### Which of the crystals of three elements has the wanted effective electron mass?

Task: which of 14 crystals of three elements has an effective electron mass of 0.53 mₑ, within 0.05 mₑ? We calculate the effective electron mass with PBEsol in VASP 6.6.1, one candidate at a time.

Here is the band gap for each candidate, taken from earlier calculations.

| candidate | structure | band gap (eV) |
|---|---|---|
| Sn2OF2 | P4_2/nmc | 1.9 |
| Ca7MgC16 | Fmmm | 1.6 |
| Rb3AgBr4 | Pm-3m | 1.4 |
| ZrSn3C4 | P-43m | 1.7 |
| Cd5HgTe6 | Cm | 0.4 |
| TiGeO4 | P2_1/c | 1.5 |
| Cs3AuGe4 | Pmmn | 0.9 |
| La4Zr3O12 | R-3 | 3.9 |
| CdPbSe2 | P3m1 | 0.8 |
| NaSrAs | half-Heusler | 1.3 |
| LaTaO4 | Pbca | 2.5 |
| Zn5Te4Se | I-4m2 | 1.1 |
| HfZn2O4 | spinel | 2.6 |
| Na2Cd3Te4 | P-43m | 0.9 |

Earlier results for crystals of three elements show a pattern. Those with a larger band gap mostly have a larger effective electron mass. This guides our choice.

1. For Rb3AgBr4, the first candidate, the effective electron mass is 0.31 mₑ.
2. This is too low. So we pick a crystal with a larger band gap: Sn2OF2, with 1.9 eV. It gives 0.47 mₑ.
3. A straight line through the last two results reaches the target at a band gap of about 2.1 eV. The nearest remaining candidate is LaTaO4, with 2.5 eV. We get 0.51 mₑ.

This matches the target of 0.53 mₑ. The search ends here.